For Mg3Al4 (C2/m), the aim is a volume per atom of 18.566 Å³, within 0.030 Å³. The question is what biaxial strain in the (001) plane gets there, and PET-MAD-S 1.6 calculations in UPET answer it. Runs are possible at -1, 0, +1 and +2 %, and at no other settings.

Starting at 0 %, the calculation gives 18.381 Å³. The result so far is too low, and physics points the way: stretching a crystal usually gives it more volume. Moving accordingly to +2 % gives 18.683 Å³.

Going by a straight line through the last two runs, the target should be near +1.2 %. The nearest setting, +1 %, produces 18.546 Å³. This lands close enough to the target of 18.566 Å³, and the search stops there.